A search was undertaken among 10 crystals of space group R3m that contain phosphorus for a minimum direct gap of 3.0 eV, within 0.1 eV. Candidates are treated individually, with HSEsol in VASP. All calculations start from structures that had previously been relaxed with PBEsol. For all candidates the mean atomic mass is available in advance. The values are as follows.

```
candidate  mean atomic mass (u)
GaAlP2                       40
GaInP2                       62
Ga2AsP                       61
AlGa3P3N                     43
AlBP2                        25
Al3Ga4P7                     41
Al5As2P3                     38
In2AsP                       84
Al2AsP                       40
Al2In3P5                     55
```

Among crystals of space group R3m that contain phosphorus, earlier results indicate that a higher mean atomic mass mostly goes with a smaller minimum direct gap. The selection of candidates is guided accordingly.

1. The first candidate is In2AsP, whose minimum direct gap comes out as 0.8 eV.
2. Because the result is too low, a candidate with a lower mean atomic mass followed, namely Al5As2P3 with 38 u. The calculated value is 3.0 eV.

This crystal meets the requirement, and the search is accordingly closed.